The strain along [010] under uniaxial stress at which Al3As2P (Cmc2_1) reaches a given minimum direct gap

To find the strain along [010] under uniaxial stress at which Al3As2P (Cmc2_1) has a minimum direct gap of 1.923 eV (within 0.020 eV), calculations were run with RPBE using VASP 6.6.1. The geometries were not relaxed with the method used for the values here, but with PBEsol. Within this data set, results can only be looked up at -1.5, 0, +1.5 and +3 %.

At +3 %, the first calculation gives 1.746 eV.

The search started at one end of the available settings. That first value is too low, so the remaining candidates all lie on one side, and 0 % comes next. Its result is 2.071 eV.

A straight line through the last two runs reaches the target at about +1.4 %. The nearest available setting is +1.5 %, which gives 1.922 eV.

Since this falls within the tolerance, the search is complete.

The following table gives each of these runs in turn, in the same order as they were carried out.

```
strain (%)  minimum direct gap (eV)
3                             1.746
0                             2.071
1.5                           1.922
```